## Setting the lattice parameter c of Zr3Nb2C5 (I4/mmm) by adjusting the pressure

Problem: at which pressure does the lattice parameter c of Zr3Nb2C5 (I4/mmm) reach 22.4765 Å, within 0.0300 Å? I answer this with PBE calculations in VASP 6.6.1. I can only carry out calculations at 0, 5, 10 and 20 GPa and at no other setting.

Starting at 0 GPa, I get 23.0049 Å. With the value too high, I use the fact that pressure usually shortens the lattice parameters and pick 5 GPa next. This gives 22.8609 Å.

I draw a straight line through the last two results. It meets the target near 18.3 GPa, so I run at 20 GPa, the closest setting, and get 22.4896 Å. That is close enough to the target of 22.4765 Å, and I stop.